## Searching among crystals with the rock-salt structure for a target minimum direct gap

This part of the report searches 9 crystals with the rock-salt structure for one with a minimum direct gap of 2.00 eV, within 0.10 eV, and the minimum direct gap of each candidate is calculated in turn with PBEsol in Elk 10.4.9. The geometries were not relaxed as part of these calculations, but had been relaxed beforehand with PBE. The table below lists the known mean atomic mass of all the candidates.

\begin{tabular}{lr}
\hline
candidate & mean atomic mass (u) \\
\hline
MgS & 28.18 \\
NaF & 20.99 \\
SrS & 59.84 \\
BaTe & 132.47 \\
PbSe & 143.09 \\
CaS & 36.07 \\
AlN & 20.49 \\
CaSe & 59.52 \\
RbI & 106.18 \\
\hline
\end{tabular}

Previous results for crystals with the rock-salt structure reveal a tendency for a higher mean atomic mass to accompany a smaller minimum direct gap, and the candidates were chosen with this in mind.

1. Starting with RbI, the minimum direct gap comes out as 3.65 eV.
2. As this is too high, a crystal with a higher mean atomic mass was needed, so PbSe (mean atomic mass of 143.09 u) came next and gave 0.34 eV.
3. According to a straight line through the last two results, a mean atomic mass of about 124.58 u should meet the target. The closest of the remaining crystals is BaTe, with 132.47 u, which gives 1.95 eV.

This is close enough to the target of 2.00 eV, so this crystal is the one that was sought, found after three runs.